We seek the strain along [1-100] under uniaxial stress at which YScAlN3 (P3m1) has a volume per atom of 11.039 Å³, within 0.010 Å³. The answer comes from LDA calculations in Quantum ESPRESSO 7.5. The available settings are -2.4, -1.2, 0, +1.2 and +2.4 %. No others can be used.

The search begins at +2.4 %, with a result of 11.113 Å³. A value that is too high calls for a change of setting. Since stretching a crystal usually gives it more volume, the change went toward 0 %. This gave 10.980 Å³. By a linear estimate from the last two runs, the target lies near +1.1 %. The closest setting is +1.2 %. Its result is 11.045 Å³. This is close enough to the target of 11.039 Å³. The search stops here.